At what pressure does the mean nearest-neighbour distance of Sr2TiPbO6 (Amm2) reach 2.0685 Å within 0.0006 Å? Runs with PBE in VASP settle this. Calculations are available only at 0, 3, 6, 9 and 12 GPa, so the answer must be chosen from these settings.

The search begins at 3 GPa with a value of 2.0717 Å. Because pressure usually brings the atoms closer together, a value that is too high calls for a move to 6 GPa. That setting gives 2.0687 Å. This agrees with the target of 2.0685 Å within the tolerance, so the search ends after two runs.